Target: a volume per atom of 15.808 Å³ ± 0.010 Å³ for KYF4 (R-3m). The setting varied is strain along [11-20] under uniaxial stress, and each run is a PET-MAD-S 1.6 calculation in UPET 0.3.1. The available settings are limited to -3.6, -2.4, -1.2 and 0 %.

The search begins at 0 %, which yields 15.848 Å³. The value so far is too high. Since stretching a crystal usually gives it more volume, the next run used -2.4 %, which gave 15.711 Å³. From a linear estimate the target should lie at roughly -0.7 %. The run is made at -1.2 %, the closest available setting, and returns 15.779 Å³. No setting meets the target. The results for the neighbouring settings -1.2 % and 0 % lie either side of 15.808 Å³, but neither falls within the tolerance. The closer of the two is -1.2 %, at 15.779 Å³, and a straight line between them reaches 15.808 Å³ at about -0.7 %.